At what biaxial strain in the (11-20) plane does GaAs (wurtzite) have an in-plane stress of 2.04 GPa, within 0.50 GPa? Calculations with HSE06 in VASP answer this. Runs exist for -3, -1.5, +1.5 and +3 % only.

Starting at -1.5 % yields -2.60 GPa. At this point the value is too low. From physics, more stretching needs more tensile stress, so +3 % comes next, with a result of 4.45 GPa. On a straight line through the previous two results the target falls at about +1.5 %. Running at +1.5 %, the nearest setting, gives 2.32 GPa. Here the result is close enough to 2.04 GPa to fall within the tolerance, which ends the search.